Runs with N12-SX in VASP 6.6.1 were used to locate the strain along [111] under uniaxial stress at which the band gap of GaAs (zinc blende) equals 1.27 eV to within 0.01 eV. Only 0, +1.2, +2.4 and +3.6 % are available as settings for the runs.

The first run, at 0 %, gives 1.38 eV.

The first result, taken at the outermost setting, exceeded the target. The search can only move one way from there, so +1.2 % followed, giving 1.27 eV. That result is within the tolerance of the target, which ends the search.